### Using the pressure to bring the lattice parameter c of ZnCdO2 (P4/mmm) to a chosen value

The question was at which pressure the lattice parameter c of ZnCdO2 (P4/mmm) would reach 4.5031 Å, within 0.0100 Å, and we answered it with PET-OMat-S calculations in UPET. Only the settings 0, 3, 6 and 12 GPa are admissible for the calculations.

Our first try was at 0 GPa, which came out at 4.5846 Å.
Since pressure usually shortens the lattice parameters, and our value was too high, we went to 6 GPa next. It came out at 4.5263 Å.
We were moving the right way without getting there yet, so we pushed on to 12 GPa and got 4.4762 Å.
So the search ended without a setting that hit 4.5031 Å. The results for 6 GPa and 12 GPa sat on either side of it, and no setting lay between those two. Neither was within the tolerance. The nearer was 6 GPa, giving 4.5263 Å. By linear interpolation the target would have been reached at about 8.8 GPa.